We wanted to find the pressure at which LiAl (Fd-3m) had a lattice parameter a of 6.086 Å, give or take 0.010 Å. For that we ran PET-OMat-S in UPET 0.3.1. Only the settings 0, 2.5, 5 and 7.5 GPa are admissible for the calculations.

Our first try was at 0 GPa, which came out at 6.339 Å. Since pressure usually shortens the lattice parameters, and our value was too high, we went to 2.5 GPa next. It came out at 6.243 Å. We drew a straight line through the last two points, which hit the target near 6.6 GPa. We ran at 7.5 GPa, the closest setting we had, and got 6.092 Å. So we had hit the target within the tolerance and stopped.